The question is simple to state: what pressure gives Nb2AlC (P6_3/mmc) a density of 6.59 g/cm³, to within 0.01 g/cm³? Calculations with PBEsol in the unnamed plane-wave code provide the answer. For this question, I am limited to 0, 2, 4 and 6 GPa.

I begin at 0 GPa, which gives 6.52 g/cm³. My result is too low at this point. Since pressure raises the density, the next setting should be 4 GPa. It gives 6.65 g/cm³. From the last two runs, a straight line suggests about 2.2 GPa. I take 2 GPa, the nearest available setting, which gives 6.59 g/cm³. The result is close enough to the target, so I end the search after three runs.